Suppose we need the change in volume per atom of GaP (wurtzite) to be -2.3 %, within 0.1 %. Calculations with WC in SIESTA tell us which pressure achieves this. Calculations are available only at the following settings: 0.5, 1, 1.5 and 2 GPa.

The search opens with a run at 0.5 GPa, which gives -0.6 %. Starting at the limit of the range, the first run gave too high a value. The remaining settings all lie on one side of it. Of these, 1 GPa comes next. Its run gives -1.2 %.

The last two runs, joined by a straight line, suggest about 1.92 GPa. We therefore try 2 GPa, the nearest available setting, which gives -2.3 %. Since this agrees with -2.3 % within the tolerance, the search is complete after three runs.